The question is which of 12 crystals of four elements has a volume per atom of 28.1 Å³, within 0.6 Å³. I calculated the volume per atom with LDA in SIESTA, one candidate at a time. The mean atomic mass is already known for every candidate:

```
candidate          mean atomic mass (u)
TaMoTe2Se2 (P3m1)                 115.0
AlInSbP (R3m)                      73.6
Pb4Te2SeS (R3m)                   149.4
Ga2In2AsP3 (Pmm2)                  67.1
Ge2SnPb3C2 (P3m1)                 113.7
TiTaSn2O6 (Pmm2)                   56.2
Co4NiCuS8 (F-43m)                  43.9
SiSnPbC (P3m1)                     91.5
ZrTaAlC (P-3m1)                    77.8
Zn4CdSe2S3 (R3m)                   62.8
SnPb4Te2S3 (I4mm)                 129.9
Hf2TaWC4 (C2/m)                    96.2
```

For crystals of four elements, earlier results suggest that those with a higher mean atomic mass mostly have a larger volume per atom too. That helps narrow down which candidate to try.

Ga2In2AsP3 comes first, at 23.0 Å³. Since the result is below the target, I picked a crystal with a higher mean atomic mass, SiSnPbC with 91.5 u, and got 19.6 Å³. SiSnPbC went in the opposite direction to what the mean atomic mass suggested, so the mean atomic mass is only a rough guide. Since the result is below the target, I picked a crystal with a higher mean atomic mass, SnPb4Te2S3 with 129.9 u, and got 28.2 Å³. This one meets the target of 28.1 Å³, so the search ends here after three runs.